Finding a target effective hole mass among crystals of three elements

Among 9 crystals of three elements, one with an effective hole mass of 0.6 mₑ (tolerance 0.1 mₑ) is wanted. Candidates are calculated singly with LDA in GPAW 26.7.0. Structures come from an earlier relaxation with r2SCAN. Earlier calculations give the following values of band gap for the candidates.

```json
[
  {"candidate": "Ga6AsP5", "structure": "C222", "band gap (eV)": 1.381},
  {"candidate": "AlGa2P3", "structure": "Cm", "band gap (eV)": 1.526},
  {"candidate": "AlGa3O6", "structure": "R3", "band gap (eV)": 3.437},
  {"candidate": "BaAg2O2", "structure": "I4_1/amd", "band gap (eV)": 1.756},
  {"candidate": "GeC3O8", "structure": "C2", "band gap (eV)": 4.284},
  {"candidate": "HfSnO4", "structure": "P-42_1m", "band gap (eV)": 2.547},
  {"candidate": "Al3AsP2", "structure": "Imm2", "band gap (eV)": 1.351},
  {"candidate": "GaB5As6", "structure": "Pmm2", "band gap (eV)": 0.307},
  {"candidate": "Al3Sb2As", "structure": "I-4m2", "band gap (eV)": 0.854}
]
```

In earlier results for crystals of three elements, the effective hole mass is mostly larger where the band gap is larger. The search relies on this within these crystals.

First, AlGa3O6 is calculated, giving an effective hole mass of 1.4 mₑ.

The result is above the target. We move to a smaller band gap and try BaAg2O2 (1.756 eV), which gives 0.6 mₑ.

It is the crystal that was looked for, found after two runs.